### Biaxial strain in the (10-10) plane required for a given in-plane stress of In2SbAs (R3m)

Calculations with PBEsol, carried out in VASP 6.6.1, are used to find the biaxial strain in the (10-10) plane that brings the in-plane stress of In2SbAs (R3m) to -0.45 GPa, within 0.09 GPa. Of all possible settings, only -1, -0.5, +0.5 and +1 % are covered by calculations.

Starting at +0.5 % yields 0.43 GPa. The value so far is too high. Since more stretching needs more tensile stress, the next setting is -0.5 %, on the side this points to. It gives -0.44 GPa. Here the result is close enough to -0.45 GPa to fall within the tolerance, which ends the search.